For BP (zinc blende), the share of B replaced by Ga is varied until the density reaches 3.8 g/cm³ within 0.1 g/cm³. Each run is a PET-MAD-S 1.6 calculation in UPET. No values are stored for settings other than 0, 25, 50, 75 and 100 %.

First, at 25 %: 3.5 g/cm³. At this point the value is too low. To find out which way to go, a run at 75 % is added, and it gives 4.0 g/cm³. A straight line through the last two runs reaches the target at about 55 %. The nearest available setting is 50 %, which gives 3.8 g/cm³. With the target of 3.8 g/cm³ met within the tolerance, the search ends.